The question is at which biaxial strain in the (010) plane the mean nearest-neighbour distance of NbWCN (Pmm2) reaches 2.1415 Å, within 0.0030 Å. We answer it with PBEsol calculations in the unnamed plane-wave code. The settings we can actually compute are -4.5, -3, -1.5 and 0 %, and no others.

The first calculation is at 0 %, and it gives 2.1797 Å. The current value is too high, and stretching a crystal usually moves its atoms apart. So the next run uses -3 %. The result is 2.1423 Å. The result matches 2.1415 Å within the tolerance, which ends the search after two runs.